The aim is to find the strain along [001] under uniaxial stress at which TaWTe8 (P422) has a volume per atom of 29.77 Å³, to within 0.02 Å³. Calculations were performed with PBE using GPAW. Results exist for the settings -1.5, -1, -0.5 and 0 % only. Intermediate settings were not computed.

Starting at 0 %, the value obtained is 30.09 Å³. As stretching a crystal usually gives it more volume, and the value obtained so far was too high, the search continued with −0.5 %. The result was 29.98 Å³. A straight line through the last two runs reaches the target at about −1.45 %. The nearest available setting is −1.5 %, which gives 29.76 Å³. This is within the tolerance, and the search ends here.